For 12 crystals of space group P-3m1 that contain oxygen, the mean nearest-neighbour distance is computed candidate by candidate with PBEsol in the unnamed code until one reaches 1.90 Å within 0.02 Å.

Known values of mean atomic mass for all candidates are as follows.

| candidate | mean atomic mass (u) |
|---|---|
| Sr2MnSnO6 | 44 |
| Zr4In2BO | 78 |
| Mg2TiO4 | 23 |
| Ti4In2CO | 56 |
| Ti3Mo3C2O4 | 43 |
| La2O3 | 65 |
| Hf4In2BO | 121 |
| HfIn2PbO4 | 85 |
| Ga3InCu4O8 | 44 |
| Zr3SnPb2O9 | 63 |
| Ti4In2BO | 56 |
| Zr2HfO6 | 51 |

The selection is guided by earlier results for crystals of space group P-3m1 that contain oxygen: in these, mean atomic mass and mean nearest-neighbour distance mostly increase together.

Initial candidate: Ti4In2CO, with 2.31 Å. The next candidate, Mg2TiO4, has a lower mean atomic mass of 23 u, chosen because the last result was too high. Its result is 1.89 Å. With this result, the crystal matching the target of 1.90 Å is found.